Goal: a longitudinal speed of sound of 7.161 km/s, within 0.200 km/s, among 13 crystals of space group Cmmm. Method PET-MAD-S 1.6, program UPET 0.3.1, one crystal per run.

Volume per atom for each candidate, from earlier calculations:

```json
[
  {"candidate": "Ti2NbMoN4", "volume per atom (Å³)": 10.0},
  {"candidate": "W2MoS9", "volume per atom (Å³)": 27.3},
  {"candidate": "ZrTi2NbN4", "volume per atom (Å³)": 10.6},
  {"candidate": "ThTiB4", "volume per atom (Å³)": 11.2},
  {"candidate": "TiAl5Ru6", "volume per atom (Å³)": 13.5},
  {"candidate": "TiAl6Mo", "volume per atom (Å³)": 15.2},
  {"candidate": "TiWO4", "volume per atom (Å³)": 10.8},
  {"candidate": "NbInS2O2", "volume per atom (Å³)": 16.5},
  {"candidate": "NaAsF4", "volume per atom (Å³)": 14.1},
  {"candidate": "Hf2W", "volume per atom (Å³)": 19.7},
  {"candidate": "Nb3Cu", "volume per atom (Å³)": 16.6},
  {"candidate": "YAg2Te2F", "volume per atom (Å³)": 26.3},
  {"candidate": "W2TeO9", "volume per atom (Å³)": 14.8}
]
```

Among crystals of space group Cmmm, those with a larger volume per atom have mostly had a lower longitudinal speed of sound in earlier results, so the search uses volume per atom as a guide.

Ti2NbMoN4 first. Result 7.655 km/s.

Above target. The next candidate, ThTiB4, has a larger volume per atom of 11.2 Å³ and returns 7.030 km/s.

This is the crystal sought. Search closed.